Calculations with PBE in VASP are used to find out which biaxial strain in the (100) plane brings the strain normal to the plane of Cd3Pt3SnSb (Pm) to -1.07 %, to within 0.20 %. Calculations can only be carried out at the following settings: -2, -1, +1 and +2 %.

The value at -2 %, the first setting tried, is 2.44 %. Because a crystal that is stretched in a plane usually gets thinner across it, and the value at this point is too high, it makes sense to move to +1 %. This run gave -1.21 %. This result is close enough to the target of -1.07 %, and the search stops after two runs. If the runs are interpolated, the setting for exactly -1.07 % comes out as about +0.88 %.